The aim is to find which of 11 crystals that contain germanium has a maximum zone-centre phonon frequency without LO shift of 1012 cm⁻¹, to within 30 cm⁻¹. The maximum zone-centre phonon frequency without LO shift is calculated with PET-MAD-S 1.6 in UPET 0.3.1, one candidate at a time.

Each candidate is listed below together with its mean atomic mass, which is already known.

```
candidate,structure,mean atomic mass (u)
Ge3SnS4,C2/m,58
SiGeO4,I-4,27
Au2GePbSe4,I-4,124
Ge5Se4S,Immm,71
W3MoSi7Ge,Cm,76
TlAgGeF6,F-43m,55
Cu2GeSe2S,Imm2,65
Ge5Pb3,P3m1,123
Ge4SnC,P3m1,70
HfTiGe2,P2_1/m,93
Si2Ge3SnN8,C2,36
```

Previous work on crystals that contain germanium shows that a higher mean atomic mass usually goes with a lower maximum zone-centre phonon frequency without LO shift. Within crystals that contain germanium, this serves as a guide when choosing which candidate to calculate. For Cu2GeSe2S, the first candidate, the maximum zone-centre phonon frequency without LO shift comes out at 299 cm⁻¹. That falls short, so the next candidate is SiGeO4, with a lower mean atomic mass of 27 u. The calculation gives 1011 cm⁻¹. The crystal sought has therefore been found, after two runs.